**Finding the right formation energy among crystals of space group Pmm2 that contain sulfur**

Goal: find which of 10 crystals of space group Pmm2 that contain sulfur has a formation energy of -0.5196 eV/atom, within 0.0500 eV/atom. We calculate the formation energy one candidate at a time with MACE-MPA-0 in MACE 0.3.16. Earlier calculations give the volume per atom for all candidates, collected in this table.

| candidate | volume per atom (Å³) |
|---|---|
| Cd4Te2SeS | 32.160 |
| Hg4Te2SeS | 33.023 |
| CdCuSeS | 23.376 |
| Zn2Cd2Te2SeS | 28.806 |
| Ca2Zn2SO3 | 14.338 |
| InCuSO | 17.774 |
| CaZnSO | 17.527 |
| Zn4Te2SeS | 25.812 |
| Sn2Pb2TeSeS2 | 30.070 |
| CsInSO | 28.198 |

Earlier results for crystals of space group Pmm2 that contain sulfur show that those with a larger volume per atom mostly have a higher formation energy, which helps pick the next candidate.

The first run is Zn4Te2SeS, giving -0.5892 eV/atom.

That falls short. Trying a larger volume per atom with CsInSO (28.198 Å³) gives -1.0791 eV/atom.

Not what the rule of thumb predicted: CsInSO is further off. Volume per atom isn't everything here. On to the next. Since the value was below the target, the search moved to a larger volume per atom with Hg4Te2SeS, at 33.023 Å³, which gave -0.1689 eV/atom.

Drawing a straight line through the two latest points suggests a volume per atom near 31.164 Å³. So next is Cd4Te2SeS (32.160 Å³): -0.5398 eV/atom.

That matches -0.5196 eV/atom within the tolerance, so this is our crystal.